We searched for the pressure that gave AlN (wurtzite) a lattice parameter a of 3.0524 Å, within 0.0040 Å. The calculations used PBEsol in VASP. The answer had to come from runs at 0, 5, 10, 15 and 20 GPa. Those were the only settings allowed.

The search began at 0 GPa, which gave 3.1136 Å.

So far the result was too high. It is known that pressure usually shortens the lattice parameters. That pointed to 10 GPa as the next setting. The run gave 3.0706 Å.

We drew a straight line through the last two results. It hit the target near 14.2 GPa. We ran the closest setting, 15 GPa, and got 3.0521 Å.

The result was close enough to the target of 3.0524 Å. The search ended after three runs.